# Finding the strain along [110] under uniaxial stress that gives In5As4P (I-4m2) the mean nearest-neighbour distance we want

I searched for the strain along [110] under uniaxial stress at which the mean nearest-neighbour distance of In5As4P (I-4m2) is 2.6641 Å, give or take 0.0007 Å, using PET-OMat-S in UPET. The setup allows runs at -1.5, 0, +1.5 and +3 %, but not at any other setting.

At 0 %, the first result was 2.6546 Å. With the current value too low, and given that stretching a crystal usually moves its atoms apart, the sensible next step was +1.5 %. It produced 2.6595 Å. The last two runs, joined by a straight line, point to roughly +2.9 %. I used +3 %, the closest available, and it gave 2.6646 Å. Since that falls inside the tolerance, no further runs were needed. In total it took three runs.

All of the runs above are collected here in the order I ran them.

```
strain (%)  mean nearest-neighbour distance (Å)
0                                        2.6546
1.5                                      2.6595
3                                        2.6646
```